This brief looks among 12 crystals of three elements for one with a band gap of 4.4 eV, with a tolerance of 0.1 eV. Runs use PBE0 in the unnamed plane-wave code, one candidate at a time.

The table below lists the volume per atom of every candidate, taken from earlier calculations.

| candidate | structure | volume per atom (Å³) |
|---|---|---|
| CuBSe2 | I-42d | 16.96 |
| AlCuSe2 | I-42d | 21.90 |
| AlGa3P4 | R3m | 20.39 |
| GaCuSe2 | I-42d | 22.12 |
| Sn5PbTe6 | C2/m | 32.56 |
| ZrNiGe | half-Heusler | 16.61 |
| Bi2SeO2 | I4/mmm | 18.39 |
| TaVO5 | P-1 | 11.13 |
| Ti3SnO8 | C222 | 11.91 |
| ZnGeAs2 | I-42d | 22.71 |
| CaGeO3 | R-3 | 11.55 |
| HfTi3O8 | Immm | 10.85 |

Within crystals of three elements, earlier results link a larger volume per atom to a smaller band gap in most cases. I let this steer the search.

The search begins with ZrNiGe, with a band gap of 1.5 eV. Too low. I pick HfTi3O8, with a smaller volume per atom of 10.85 Å³, and get 4.4 eV. That puts it within the tolerance of the target, so this is the crystal sought, found after two runs.